The question considered here is at which pressure the change in volume per atom of LaS (rock salt) reaches −1.63 %, to within 0.08 %. It is answered by calculations with PBEsol in the unnamed plane-wave code. It should be understood that results can be obtained solely at 0.5, 1, 1.5 and 2 GPa.

At 2 GPa, the starting point, the result is −2.09 %. The search began at a setting at the edge of the range, where the value proved too low. This leaves settings on a single side, of which 1 GPa comes next. Its result is −1.06 %. On a linear estimate from the preceding two runs, the target should be met near 1.55 GPa. The next run is at 1.5 GPa, the nearest setting available, and gives −1.58 %. It agrees with the target of −1.63 % within the tolerance, which concludes the search.

The table below records each run in the sequence in which it was performed.

| pressure (GPa) | change in volume (%) |
|---|---|
| 2 | −2.09 |
| 1 | −1.06 |
| 1.5 | −1.58 |